Screening of crystals that contain carbon for a given effective hole mass

Among 13 crystals that contain carbon, we seek one with an effective hole mass of 1.4 mₑ within 0.1 mₑ. The calculations use PBEsol as implemented in Quantum ESPRESSO, one candidate at a time. Previous calculations provide the band gap for all candidates. The table below collects them.

```
candidate    structure  band gap (eV)
CsPbHCO3         P-6m2          1.082
GeC        zinc blende          1.529
BPC2            P222_1          0.606
CdSiCS            P3m1          0.545
KLaC2O6         Pmn2_1          3.880
Sr2SiCN4          C2/m          1.489
Al2CO            P-4m2          0.880
CaAs2C            R-3m          0.535
MgAl2C2          P-3m1          1.658
ZrSn3C4          P-43m          1.669
HfSnC2           P-4m2          0.522
LiAg3C2O6           P1          0.904
SiCO4           C222_1          6.468
```

Among crystals that contain carbon, those with a larger band gap mostly have a larger effective hole mass, according to earlier results. The search uses this trend.

We compute CdSiCS first and obtain 0.4 mₑ. The result is too low. We therefore pick a crystal with a larger band gap: KLaC2O6, at 3.880 eV. It gives 2.1 mₑ. This exceeds the target. The next candidate has a smaller band gap. We choose MgAl2C2, with 1.658 eV, which yields 0.6 mₑ. The value lies below the target, so we move to a larger band gap. ZrSn3C4 has 1.669 eV and gives 0.7 mₑ. The search ends without a match. The results so far and the search rule place the wanted crystal at a band gap between 1.669 eV and 3.880 eV. No untried candidate has a band gap in that range. The closest result was that of ZrSn3C4, at 0.7 mₑ.